### Which of the crystals that contain aluminium has the wanted bulk modulus

Using PET-OMAD-S+D3(BJ) in UPET 0.3.1, candidates among 10 crystals that contain aluminium are calculated one by one until one has a bulk modulus within 7.00 GPa of 81.82 GPa. From earlier calculations, the candidates have the formation energies shown in the table.

| candidate | structure | formation energy (eV/atom) |
|---|---|---|
| AlGaInP3 | Imm2 | -0.3317 |
| Sc2Al3InN6 | P-3m1 | -1.4009 |
| Al4B4SbAsP6 | Imm2 | -0.0979 |
| AlGa2BiN4 | Pm | -0.3991 |
| Sc2AlGa2N5 | R3m | -1.2689 |
| Al3GaTe2SeS | P3m1 | -0.4415 |
| AlIn3Sb2As2 | Fmm2 | -0.0728 |
| Al4GaP5 | Cm | -0.4825 |
| Sc2Al3GaN6 | Amm2 | -1.4402 |
| AlIn2As3 | C222_1 | -0.2009 |

Earlier results for crystals that contain aluminium show that those with a higher formation energy mostly have a lower bulk modulus. This guides the choice of the next candidate.

First comes AlGa2BiN4. Its bulk modulus is 152.72 GPa.

To bring the value down, AlIn3Sb2As2 is taken next, since its formation energy is higher (-0.0728 eV/atom). The result is 53.62 GPa.

From the last two results, a linear estimate points to a formation energy of about -0.1657 eV/atom. Of the remaining crystals, AlIn2As3, at -0.2009 eV/atom, is nearest. It gives 62.42 GPa.

Too low. Next is AlGaInP3, chosen for its lower formation energy of -0.3317 eV/atom, and it gives 80.27 GPa.

Since this result meets the target within the tolerance, this crystal is the answer.